The question addressed was which of 12 crystals that contain cadmium would have an elastic constant C13 of 56.1 GPa with a tolerance of 3.0 GPa. Calculations with LDA in SIESTA 5.4.2 were performed on one candidate at a time. For each candidate, the formation energy obtained in earlier calculations is listed in the table that follows.

| candidate | structure | formation energy (eV/atom) |
|---|---|---|
| Cd2HgF6 | P-3m1 | -2.283 |
| CdCu3S4 | P3m1 | -0.350 |
| CdCoO2 | P-4m2 | -0.940 |
| CdHgS2 | P3m1 | -0.604 |
| MgCd2F6 | P-3m1 | -2.918 |
| CdAgN | P-6m2 | 0.378 |
| MgCd2Se3 | P3m1 | -0.732 |
| CdSe | NiAs type | -0.472 |
| CdHgSeS | P3m1 | -0.442 |
| Mg2CdBi2 | P-3m1 | -0.062 |
| ZnCdHgTe3 | P3m1 | -0.172 |
| InCdBiTe | R3m | -0.083 |

Earlier work on crystals that contain cadmium had shown a general tendency for a higher formation energy to accompany a lower elastic constant C13, and the search followed this tendency.

The first candidate was CdHgS2, whose elastic constant C13 came out as 61.2 GPa. The value lay above the target, so the search moved to a higher formation energy. For CdSe, with -0.472 eV/atom, the calculation gave 61.5 GPa. The outcome for CdSe did not follow the rule of thumb, showing that the formation energy was only a partial guide, and the search continued. Being too high, the result led to the choice of CdCu3S4, a crystal with a higher formation energy of -0.350 eV/atom, which yielded 78.3 GPa. For CdCu3S4, the result moved in the wrong direction, so the formation energy alone did not determine the outcome. To lower the result, a candidate with a higher formation energy was selected, namely CdAgN (0.378 eV/atom). It gave 55.0 GPa. This crystal matched the target of 56.1 GPa, and the search ended after four runs.